A shear modulus of 27.13 GPa, within 1.00 GPa, is sought among 11 crystals that contain lead, calculating the candidates one by one with MACE-MPA-0 in MACE.

Earlier calculations give the volume per atom of each candidate, as listed in the table below.

| candidate | volume per atom (Å³) |
|---|---|
| Pb6C5 (C2/m) | 18.57 |
| Pb2SeS (Fd-3m) | 28.72 |
| Ge6SnPb (Pm) | 26.89 |
| VPbB2O6 (R-3) | 11.60 |
| SnPb3Te4 (Cmmm) | 34.76 |
| Si2PbC3 (P3m1) | 13.05 |
| Ge5Pb (P3m1) | 26.12 |
| Li2SnPb (P4/mmm) | 21.84 |
| Si3Pb (P-4m2) | 25.11 |
| RbPbBr3 (cubic perovskite) | 43.05 |
| Li6PbO5 (I4mm) | 10.43 |

The choice is guided by earlier results for crystals that contain lead, in which the shear modulus is mostly lower where the volume per atom is larger.

1. The first candidate is VPbB2O6, with a shear modulus of 39.45 GPa.
2. Too high. Moving to a larger volume per atom, the next candidate is Pb6C5 (18.57 Å³), which gives 27.68 GPa.

With this value inside the tolerance, the search is complete after two runs.